Finding the biaxial strain in its plane that gives WS2 (single layer) a target minimum direct gap

This search asks which biaxial strain in its plane gives WS2 (single layer) a minimum direct gap of 2.13 eV, within 0.04 eV. The calculations are done with GFN1-xTB in tblite 0.8.0. Runs can be done at -1.5, 0, +1.5 and +3 %, but not at any setting in between or beyond.

Our starting point is +1.5 %, which gives 1.91 eV.

Since the result is too low and the direction is not yet known, we make a second run at 0 %. The result is 2.16 eV.

This lies within the tolerance, and we stop here after two runs.